We're looking among 12 crystals that contain palladium for one with a bulk modulus of 172.3 GPa, to within 3.0 GPa. We work through them one by one, using MACE-MPA-0 in MACE 0.3.16. Here is the volume per atom of each candidate, from earlier calculations:

```
candidate      structure  volume per atom (Å³)
FeCoNi2Pd2Pt2       Pmmm                 13.58
CoNi2Pd3            Amm2                 13.43
CoNiPd2Ge4            Pm                 14.92
CoNiPd2             Pmm2                 13.40
Pd5Sn                R32                 16.21
CoPdSi2           Pmn2_1                 13.21
FeNiPdIr            Pmmm                 13.40
Ni2PdPtSi3Ge          Pm                 13.89
Fe3Co2Pd           P-3m1                 12.50
Ti7PdSi8              Pm                 14.74
Ni2PdPtSi2Ge2         Pm                 14.35
Co8PdRu             P2/m                 11.80
```

Looking at earlier results for crystals that contain palladium, we see that a larger volume per atom usually comes with a lower bulk modulus. That tells us where to look.

1. The first candidate is Co8PdRu, which gives 195.0 GPa.
2. The value being too high, the search turns to Fe3Co2Pd, which has a larger volume per atom (12.50 Å³). Its calculated value is 190.2 GPa.
3. The linear estimate from the last two results says volume per atom should be about 15.11 Å³. We take CoNiPd2Ge4, with 14.92 Å³, the closest left, and get 124.9 GPa.
4. Fitting a straight line through the last two results, we'd want a volume per atom of roughly 13.16 Å³. CoPdSi2 comes closest among the rest at 13.21 Å³. It gives 172.3 GPa.

That matches the target of 172.3 GPa within the tolerance, so this crystal is the one we wanted.